### Identifying a crystal with a target surface energy among films with (110) faces

Which of 14 films with (110) faces has a surface energy of 0.58 J/m², within 0.10 J/m²? We calculated the surface energy with PBEsol in GPAW 26.7.0, one candidate at a time.

For each candidate, the mean nearest-neighbour distance is already available from earlier calculations and is given in the table below.

| candidate | crystal structure | film | mean nearest-neighbour distance (Å) |
|---|---|---|---|
| MgTe2(110) | Pa-3 | 9.9 Å | 2.800 |
| Fe(110) | bcc | 13.8 Å | 2.420 |
| AlN(110) | zinc blende | 20.1 Å | 1.878 |
| TiVGe4(110) | F222 | 4.2 Å | 2.560 |
| GaSnTe2(110) | P4/mmm | 15.2 Å | 2.963 |
| Y2Si2O7(110) | C2/m | 10.7 Å | 1.744 |
| NiW(110) | P4/mmm | 5.6 Å | 2.553 |
| MnFeNiPd(110) | Pmm2 | 8.5 Å | 2.446 |
| CuI(110) | zinc blende | 18.9 Å | 2.560 |
| ZnSnSb2(110) | I-42d | 6.7 Å | 2.667 |
| KCl(110) | CsCl type | 13.2 Å | 3.207 |
| LiAsSe2(110) | C2/m | 10.9 Å | 2.463 |
| Rb2Se3(110) | Cmc2_1 | 6.2 Å | 2.767 |
| Li2InAg(110) | F-43m | 4.6 Å | 2.714 |

For films with (110) faces, earlier results indicate that the surface energy is mostly lower where the mean nearest-neighbour distance is larger. The search made use of this relation.

The search started with AlN(110), whose surface energy comes out as 2.43 J/m². With the value above the target, the search moved to NiW(110), a crystal with a larger mean nearest-neighbour distance (2.553 Å), which gives 3.25 J/m². The outcome for NiW(110) does not follow the rule of thumb, suggesting that the mean nearest-neighbour distance accounts for only part of the variation. To lower the result, we selected a crystal with a larger mean nearest-neighbour distance: KCl(110), at 3.207 Å. Its calculation yields 0.21 J/m². A straight line through the two most recent results meets the target at a mean nearest-neighbour distance near 3.127 Å. The nearest remaining candidate, GaSnTe2(110) with 2.963 Å, gives 0.23 J/m². With the value below the target, the search moved to Rb2Se3(110), a crystal with a smaller mean nearest-neighbour distance (2.767 Å), which gives 0.18 J/m². Contrary to the rule of thumb, the result for Rb2Se3(110) moved away from the target, indicating that the mean nearest-neighbour distance is not the only factor. To raise the result, we selected a crystal with a smaller mean nearest-neighbour distance: ZnSnSb2(110), at 2.667 Å. Its calculation yields 0.55 J/m². This crystal thus satisfies the target of 0.58 J/m² within the tolerance and is the one sought.